The study searches 10 crystals that contain gallium for one with a band gap of 2.7 eV, within 0.1 eV. We compute the band gap for one candidate after another, using rSCAN in GPAW 26.7.0. The crystal structures stem from an earlier PBE relaxation.

Each candidate comes with a known mean atomic mass, listed below.

| candidate | mean atomic mass (u) |
|---|---|
| AlGa3In2P6 (C2) | 54.3 |
| Ga3In2As2P3 (Cm) | 68.2 |
| GaInCu2S4 (I-4) | 55.0 |
| Ga2InAs3 (I-4m2) | 79.8 |
| Al2GaInO6 (R3) | 33.5 |
| Ga3AlN4 (P3m1) | 36.5 |
| Al2GaInN4 (P-42m) | 36.8 |
| Al2GaAs2P (Imm2) | 50.8 |
| GaNi6Bi (Pmm2) | 78.9 |
| Ga2InP3 (P3m1) | 57.9 |

Earlier results for crystals that contain gallium show that those with a higher mean atomic mass mostly have a smaller band gap. This guides the choice of candidates. We begin with GaInCu2S4, which gives 0.6 eV. Since the value lies below the target, we choose a lower mean atomic mass and calculate Al2GaInO6 (33.5 u), which gives 3.6 eV. From a linear estimate, the target lies at a mean atomic mass of about 40.0 u. Among the candidates left, Al2GaInN4 is closest with 36.8 u, giving 2.3 eV. A linear estimate from the last two results suggests a mean atomic mass of about 35.8 u. Among those left, Ga3AlN4 is closest with 36.5 u. Its result is 2.7 eV. It is the crystal the search is after, so no further candidate is checked.